We seek, among 11 crystals of space group Pm, a crystal whose transverse speed of sound equals 3.161 km/s to within 0.070 km/s, calculating the transverse speed of sound of each candidate in turn with UPET 0.3.1 using PET-OMat-S. The mean nearest-neighbour distance of each candidate is known from earlier calculations and is listed in the following table.

| candidate | mean nearest-neighbour distance (Å) |
|---|---|
| Al8As5P3 | 2.42 |
| Nb3Ni3Si2GeSn | 2.40 |
| Hf3PtSi4 | 2.56 |
| Ni3Ag3Mo2 | 2.54 |
| ZrHf4Ti2IrSi8 | 2.54 |
| CoPd3B4 | 2.00 |
| HfNiPt2Si4 | 2.44 |
| Ni3Au3Sn2 | 2.64 |
| AlGa2BP2N2 | 1.87 |
| NiPtIr2Si4 | 2.39 |
| MnAl5Co2AuPt | 2.53 |

For crystals of space group Pm, earlier results show that the mean nearest-neighbour distance and the transverse speed of sound mostly move in opposite directions, with a larger mean nearest-neighbour distance usually coinciding with a lower transverse speed of sound, and the search made use of this.

The search starts with Ni3Au3Sn2, for which the calculation gives 1.343 km/s. The value lies below the target, which points to a candidate whose mean nearest-neighbour distance is smaller. For CoPd3B4, with 2.00 Å, the result is 2.541 km/s. Too low a result leads next to AlGa2BP2N2, whose mean nearest-neighbour distance of 1.87 Å is smaller, and the calculation gives 4.469 km/s. After three runs, the search ends without a match. Both the accumulated results and the selection rule point to a mean nearest-neighbour distance between 1.87 Å and 2.00 Å for the sought crystal, but no remaining candidate lies in this range, and the nearest result, 2.541 km/s, belongs to CoPd3B4.